The question is at which share of Zr replaced by Hf the Debye temperature of ZrC (rock salt) reaches 649.8 K, within 7.0 K. Calculations with PET-OMAD-S in UPET 0.3.1 answer it. Only the settings 0, 25, 50, 75 and 100 % are available for runs.

Starting at 25 % gives a value of 591.3 K. The result is too low. A second point is needed to find the direction. At 50 % the value is 552.1 K.

The step led away from the target. The next run is at 0 %. It gives 647.5 K. The result matches the target of 649.8 K within the tolerance. The search stops after three runs.